Choosing the biaxial strain in the (001) plane at which MnFe2Ni9 (P4/mmm) attains a required volume per atom

This section looks for the biaxial strain in the (001) plane at which the volume per atom of MnFe2Ni9 (P4/mmm) comes to 11.18 Å³ (to within 0.01 Å³). The calculations use PET-OMat-S in UPET. Only the settings -0.8, 0, +0.8 and +1.6 % are available for calculation.

A first calculation at +1.6 % yields 11.25 Å³. So far the result is too high. Given that stretching a crystal usually gives it more volume, the setting on the side indicated is +0.8 %, and it yields 11.18 Å³. That is close enough to the target to count, and the search ends here.